Target density of SiGe (zinc blende): determination of the required biaxial strain in the (001) plane

Sought is the biaxial strain in the (001) plane at which SiGe (zinc blende) has a density of 3.905 g/cm³, within 0.005 g/cm³. Calculations with PET-MAD-S 1.6 in UPET are used. Only -0.75, 0, +0.75 and +1.5 % are supported as settings for new runs.

The first run, at +1.5 %, gives 3.842 g/cm³. It is known that stretching a crystal usually lowers its density. With the current value too low, 0 % was therefore chosen next, and 3.906 g/cm³ was obtained. This result lies within the tolerance of the target value, so no further runs were made.